In this example we had 14 crystals that contain sulfur and wanted to find one with an effective hole mass of 0.28 mₑ, within 0.02 mₑ. We calculated the effective hole mass with PBE in Quantum ESPRESSO, one candidate at a time.

Earlier calculations had given us the minimum direct gap for each candidate. The table below lists them.

| candidate | structure | minimum direct gap (eV) |
|---|---|---|
| Zn2CdSe2S | Cm | 0.939 |
| InPS3 | Immm | 1.690 |
| AlInS3 | R32 | 1.473 |
| TaCu3S4 | P-43m | 2.327 |
| CdPb2S3 | P-3m1 | 0.696 |
| Sr2ZnS3 | Pnma | 2.441 |
| Zn4CdS5 | R3m | 1.515 |
| Cu2Ag2SO | Cmm2 | 0.640 |
| CdPb3S4 | R-3m | 0.725 |
| MgPb2S3 | P-3m1 | 0.797 |
| Zn3Cd3Se5S | P3m1 | 0.625 |
| CsCu3S2 | P-3m1 | 1.831 |
| GePb2SeS2 | P3m1 | 0.502 |
| Al3GaS6 | R3 | 2.057 |

We used a trend seen in earlier results for crystals that contain sulfur: those with a larger minimum direct gap mostly had a larger effective hole mass. This guided which candidate we picked.

As the first candidate we took CdPb3S4. The result was 0.34 mₑ.

Too high. We moved to a crystal with a smaller minimum direct gap and chose GePb2SeS2, at 0.502 eV. Its result was 0.18 mₑ.

From a linear estimate through the last two points, the target lay near a minimum direct gap of 0.641 eV. The nearest candidate left was Cu2Ag2SO, with 0.640 eV. Its result was 0.38 mₑ.

A straight line through the last two results put the target at a minimum direct gap of about 0.571 eV. Of the candidates left, Zn3Cd3Se5S came nearest (0.625 eV), and it gave 0.28 mₑ.

This crystal met the target of 0.28 mₑ within the tolerance, so we stopped.